Here I look among 12 crystals that contain cadmium for one with a volume per atom of 10.6 Å³ within 0.7 Å³, calculating each candidate in turn with SCAN in VASP 6.6.1.

Known in advance is the mean atomic mass of each candidate, as follows.

```
candidate,structure,mean atomic mass (u)
CdSe,wurtzite,96
CdO,rock salt,64
Mg2BeCd2HgTe6,Pm,104
MgCdAsCl,P-6m2,62
ZnGa4CdO8,F-43m,42
Zn2Cd2Te3Se,R3m,102
Cd5HgS6,Pm,80
MgCd2S3,Imm2,58
SrHf2CdO6,Fm-3m,65
CdF2,fluorite,50
Cd4TeSe2S,Pm,96
CdPbS2,R3m,96
```

In earlier results for crystals that contain cadmium, the volume per atom is mostly larger when the mean atomic mass is higher. This tells me which candidate to try.

I begin with SrHf2CdO6 and get a volume per atom of 13.5 Å³.

The result is above the target. Next I try MgCd2S3, whose mean atomic mass is lower (58 u), and obtain 24.2 Å³.

With MgCd2S3 I went further from the target, contrary to the rule of thumb. The mean atomic mass alone does not decide the matter, and I go on. To bring the value down I need a lower mean atomic mass, so I calculate ZnGa4CdO8 (42 u) and find 10.9 Å³.

The result for ZnGa4CdO8, 10.9 Å³, reaches the target of 10.6 Å³ after three runs in total.